# Screening crystals with the rock-salt structure for a given elastic constant C11

To find which of 8 crystals with the rock-salt structure has an elastic constant C11 of 99.64 GPa within 10.00 GPa, I calculated the candidates one by one with SevenNet-0 in SevenNet 0.13.0. The mean nearest-neighbour distance of each candidate is known from earlier calculations and is listed below.

| candidate | mean nearest-neighbour distance (Å) |
|---|---|
| BaS | 3.23 |
| TaC | 2.24 |
| GaN | 2.14 |
| HfGe | 2.72 |
| KCl | 3.19 |
| MgSe | 2.76 |
| WC | 2.20 |
| NaCl | 2.84 |

Among crystals with the rock-salt structure, a larger mean nearest-neighbour distance has mostly gone with a lower elastic constant C11 in earlier results, and I chose candidates accordingly. For the first candidate, HfGe, the calculation gives 232.18 GPa. Since the result exceeds the target, the next candidate has a larger mean nearest-neighbour distance. I took KCl (3.19 Å) and obtained 32.38 GPa. The value is below the target. Moving to a smaller mean nearest-neighbour distance, I calculated NaCl, whose mean nearest-neighbour distance is 2.84 Å, and found 48.99 GPa. To raise the result, I turned to MgSe, which has a smaller mean nearest-neighbour distance of 2.76 Å. Its result is 104.92 GPa. That is within the tolerance of the target, and I stopped the search at this crystal.